In this section I look for the biaxial strain in its plane that brings the film height of ZrS2 (single layer) to 2.82 Å, within 0.01 Å, with calculations done in VASP 6.6.1 at the r2SCAN level. Only the settings -1.5, -0.75, 0, +0.75 and +1.5 % were available for the runs.

I started with a run at 0 %, which gives 2.87 Å.

Because the value is too high and the direction is not yet known, the next run was made at +1.5 %, and it gives 2.82 Å. That is within the tolerance, so this run concluded the search.